Using LDA in VASP, we seek the share of S replaced by O for which the formation energy of ZrHfSeS5 (single layer) comes to −2.6647 eV/atom, allowing a tolerance of 0.0400 eV/atom. Because the runs could be performed only at 0, 40, 60, 80 and 100 %, the search for the wanted value is restricted to these settings.

The search opens with a run at 80 %, which gives −2.5790 eV/atom. Since the value is too high and one point gives no direction, we try 40 % next, which yields −1.6964 eV/atom.

Reversing direction after the last step moved away from the target, a run at 100 % gives −2.6888 eV/atom. The value is therefore acceptable, and the search concludes after three runs in total. An interpolation between the runs places an exact value of −2.6647 eV/atom at roughly 95.6 %.